Among 10 zirconium vacancies, one with a defect formation energy of 3.525 eV, within 0.500 eV, is sought. The defect formation energy is calculated for one candidate after another with SevenNet-l3i5 in SevenNet 0.13.0. Earlier calculations give the following values of the outward shift of the neighbours for the candidates.

| candidate | crystal structure | defect | mean outward shift of neighbours (Å) |
|---|---|---|---|
| ZrMoN2 | P-6m2 | Zr vacancy, cell of 31 atoms | -0.020 |
| ZrC | zinc blende | Zr vacancy, cell of 31 atoms | 0.543 |
| BaZrO3 | cubic perovskite | Zr vacancy, cell of 39 atoms | 0.081 |
| ZrTaS4 | – | Zr vacancy, sheet, cell of 35 atoms | -0.013 |
| ZrHfO4 | Cmmm | Zr vacancy, cell of 23 atoms | 0.192 |
| Zr2SN2 | P6_3/mmc | Zr vacancy, cell of 39 atoms | 0.181 |
| Zr2Hf3N5 | R-3m | Zr vacancy, cell of 29 atoms | 0.096 |
| ZrTi2C3 | P-3m1 | Zr vacancy, cell of 23 atoms | 0.046 |
| Zr2HfCN2 | P-3m1 | Zr vacancy, cell of 23 atoms | 0.083 |
| Zr2TiPtSi4 | Pm | Zr vacancy (15-fold site), cell of 31 atoms | -0.032 |

Earlier results for zirconium vacancies show that a larger outward shift of the neighbours mostly goes with a higher defect formation energy. This is used to guide the choice.

The first candidate is the Zr vacancy in BaZrO3, for which a defect formation energy of 15.572 eV is obtained.

The result exceeds the target, and a candidate with a smaller outward shift of the neighbours is therefore chosen, namely the Zr vacancy in Zr2TiPtSi4 (-0.032 Å). It yields 3.215 eV.

The target value of 3.525 eV is reached with this crystal, after two runs in total.